The aim was to find which of 10 crystals that contain germanium had a band gap of 0.8 eV, within 0.1 eV. The band gap was calculated for one candidate at a time with vdW-DF-C09 in SIESTA 5.4.2. The crystal structures had been relaxed with PBEsol before these calculations.

For all candidates, the mean atomic mass was known beforehand:

| candidate | structure | mean atomic mass (u) |
|---|---|---|
| YNb3Mn3Ge6 | P6mm | 74 |
| YAlGe | Cmcm | 63 |
| Mg2GeSe2O2 | Cm | 44 |
| Ru4Si3Ge | R3 | 70 |
| CoNi2PdSi2Ge2 | Pm | 61 |
| Ni6Pd2Si3Ge | Pm | 60 |
| ZnGeSn2O6 | R3 | 47 |
| ZnGeN2 | R-3m | 42 |
| Si2Ge3 | R3m | 55 |
| Ru4GeSn3 | R3 | 104 |

For crystals that contain germanium, earlier results indicated that the band gap was mostly smaller when the mean atomic mass was higher. Candidates were picked on that basis.

First, Ru4Si3Ge was calculated. Its band gap came out as 0.2 eV. The result lay below the target. The next candidate, Si2Ge3, had a lower mean atomic mass (55 u) and gave 0.4 eV. Since the value fell short of the target, ZnGeN2 was chosen for its lower mean atomic mass of 42 u. Its result was 0.8 eV. This was the crystal sought, and the search for 0.8 eV ended after three runs.